Tuning the density of In6SbAs3P2 (Cm) by share of In replaced by Al

For In6SbAs3P2 (Cm), the question was at which share of In replaced by Al its density would equal 5.23 g/cm³, to within 0.05 g/cm³. Runs with PBEsol in VASP 6.6.1 were made to answer it. Runs were possible at 0, 16.7, 66.7, 83.3 and 100 % and at no intermediate or further settings.

The first run, at 16.7 %, gave 5.13 g/cm³. The value lay below the target, but one run did not indicate the direction of change. A second run at 66.7 % gave 4.19 g/cm³. The change had been in the wrong direction, so 0 %, on the opposite side, was tried next and gave 5.38 g/cm³. For 0 % and 16.7 %, two neighbouring settings, the results enclosed the target of 5.23 g/cm³ without either coming within the tolerance. I therefore recorded 16.7 % as the closest, with 5.13 g/cm³. Along a straight line between the two results, the target was reached at about 10 %.